At which pressure does the lattice parameter a of Li2TaNbO6 (R-3) come to 5.211 Å, within 0.007 Å? We answer this with PBE calculations in VASP 6.6.1. Calculations are available only at 0, 3, 6, 9 and 12 GPa.

Starting at 9 GPa, we obtain 5.102 Å. The value so far is too low. Since pressure usually shortens the lattice parameters, the next run used 3 GPa, which gave 5.171 Å.

A straight line through the last two runs reaches the target at about −0.5 GPa. The nearest available setting, 0 GPa, gives 5.210 Å. The target of 5.211 Å is thus met within the tolerance, and the search stops here.

For reference, the table gives all runs in the sequence in which they were performed.

```
pressure (GPa)  a (Å)
9               5.102
3               5.171
0               5.210
```